# A search among crystals of space group C2/m for a given volume per atom

Target: a volume per atom of 13.25 Å³, within 0.80 Å³. Candidates: 13 crystals of space group C2/m. Method: r2SCAN in the unnamed code, one candidate per run.

The mean atomic mass is known for every candidate. It is listed below.

| candidate | mean atomic mass (u) |
|---|---|
| Sc4Ga3N7 | 35 |
| GaInTe3 | 113 |
| Ti3Co4Ag | 61 |
| LaCN | 55 |
| Ni3Se4 | 70 |
| In3Sn | 116 |
| ZrHfTi2N4 | 53 |
| Ta2I | 163 |
| SrCaCd4Sb4 | 106 |
| CdSn2O3 | 66 |
| Sr2MgB2O6 | 29 |
| InAlN2 | 42 |
| Al5Ag | 40 |

The choice follows a trend from earlier results for crystals of space group C2/m: where the mean atomic mass is higher, the volume per atom is mostly larger.

First, Ni3Se4: the volume per atom is 16.62 Å³. Since the value is too high, we try ZrHfTi2N4. Its mean atomic mass of 53 u is lower. The result is 10.70 Å³. A straight line gives about 60 u for the mean atomic mass. Among the remaining crystals, Ti3Co4Ag (61 u) is nearest. The result is 12.83 Å³. It meets the target within the tolerance. The search ends after three runs.